**Determining the strain along the line at right angles to a shortest lattice vector under uniaxial stress needed for a given film height of PbIF (single layer)**

In this example we ask at which strain along the line at right angles to a shortest lattice vector under uniaxial stress the film height of PbIF (single layer) reaches 6.26 Å, within 0.01 Å. We answer the question with calculations using N12-SX in VASP. Only the settings -1, 0, +1 and +2 % are available for the calculations.

We begin at 0 % and obtain 6.22 Å. We are below the target, and from one result we cannot yet tell the direction. We therefore calculate at +1 % as well, with the result 6.18 Å. Assuming a straight line through the two most recent points, we expect the target at about -1.0 %. The run at -1 %, the nearest available setting, gives 6.26 Å. The value agrees with the target of 6.26 Å within the tolerance, which concludes the search after three runs.